Using VASP with PBE, we search for the biaxial strain in the (001) plane at which the volume per atom of GaNi2Cu2Ag3 (Pmmm) equals 14.11 Å³ within 0.01 Å³. Calculations can only be run at the following settings: -3, -2, -1 and 0 %.

We start at 0 %, which gives 14.18 Å³. At this stage the value is too high. We know that stretching a crystal usually gives it more volume, so we move to -2 % and obtain 14.04 Å³. A linear estimate from the last two runs puts the target at about -1.0 %. The nearest setting we can use is -1 %, giving 14.11 Å³. The target of 14.11 Å³ is met within the tolerance, and the search ends here.